**The biaxial strain in the (10-10) plane at which NiAs (NiAs type) reaches a given volume per atom**

This part of the data set asks at which biaxial strain in the (10-10) plane the volume per atom of NiAs (NiAs type) reaches 14.33 Å³, within 0.02 Å³. The answer comes from calculations with r2SCAN in VASP 6.6.1. The settings covered by the runs are -1, 0, +1 and +2 %. No other settings can be checked with this data.

The search starts at 0 %, where the result is 14.07 Å³. The value so far is too low. Since stretching a crystal usually gives it more volume, the next run uses +1 %, which gives 14.20 Å³. From a straight line through the last two points, the target lies at about +2.0 %. The run at +2 %, which is closest to that, gives 14.34 Å³. This meets the target of 14.33 Å³ within the tolerance. The search took three runs in total.

Below, the runs described in this section are gathered in one table, kept in the order in which they were made.

```
strain (%)	volume per atom (Å³)
0	14.07
1	14.20
2	14.34
```